Here it is shown how the biaxial strain in the (010) plane can be found at which the density of states near the Fermi level of NiRuSiGe (P2_1/m) equals 0.453 states/eV per atom to within 0.005 states/eV per atom. Each run is a calculation with PBE in Quantum ESPRESSO 7.5. Runs are restricted to a fixed set of settings, namely 0, +1.5, +3 and +4.5 %.

A value of 0.347 states/eV per atom is found in the first run, which is made at 0 %.

The search was started at an extreme setting, and the result came out too low. Only one direction is left open. With +1.5 %, the next run yields 0.380 states/eV per atom.

If a straight line is drawn through the last two results, the target is reached at about +4.8 %. The run is made at the nearest available setting, +4.5 %, and gives 0.455 states/eV per atom.

The difference from the target, 0.453 states/eV per atom, is now within the tolerance, so the search can be ended.